Finding the pressure that gives W2Te3Se (P3m1) a chosen volume per atom

For W2Te3Se (P3m1), the volume per atom should reach 22.0 Å³, within 0.1 Å³. The pressure needed is found with MACE-MPA-0+D3(BJ) in MACE 0.3.16. Calculations are available only at 0, 2, 4 and 6 GPa.

The first result, at 0 GPa, is 23.4 Å³. So far the result is too high, and pressure lowers the volume per atom. The search therefore continues with 2 GPa, giving 22.6 Å³. A linear estimate from the last two runs puts the target near 3.5 GPa. The closest available setting is 4 GPa, which gives 22.0 Å³. The result is within the tolerance, and no further run is needed.